Which of 10 films that contain lead had an electron affinity of 3.82 eV, within 0.05 eV? The electron affinity was calculated for one candidate at a time with PBE in Quantum ESPRESSO 7.5.

Below are the candidates together with their band gap, as found in earlier calculations.

| candidate | crystal structure | film | band gap (eV) |
|---|---|---|---|
| Pb6SeS5(10-10) | P-3m1 | 3.7 Å | 0.955 |
| Sn2Pb3SeS4(11-20) | R3m | 6.4 Å | 0.522 |
| SnPbSeS(11-20) | R3m | 12.8 Å | 0.928 |
| PbSnS2(110) | Pmc2_1 | 11.9 Å | 0.851 |
| Pb3TeSeS(010) | Imm2 | 12.6 Å | 1.126 |
| PbF2(001) | Pnma | 3.9 Å | 4.370 |
| SnPbTeS(010) | Cm | 8.8 Å | 0.978 |
| GePb3C2(11-20) | P3m1 | 4.0 Å | 0.496 |
| SnPb2SeS2(010) | Cm | 6.4 Å | 0.637 |
| HfAl2PbO6(11-20) | P-3m1 | 5.2 Å | 2.030 |

Earlier results for films that contain lead showed that those with a larger band gap mostly had a smaller electron affinity, and this guided the choice.

The search began with SnPbTeS(010), which gave 3.58 eV. Too low, and the search moved to a smaller band gap, choosing GePb3C2(11-20) (0.496 eV), which gave 4.14 eV. Joining the last two results with a straight line suggested a band gap near 0.771 eV. PbSnS2(110), at 0.851 eV, was the nearest remaining choice and gave 3.56 eV. The last two points, on a straight line, placed the target at a band gap of about 0.692 eV. Among those left, SnPb2SeS2(010) with 0.637 eV came closest. Its result was 3.85 eV. With that result, the search had found its crystal after four runs.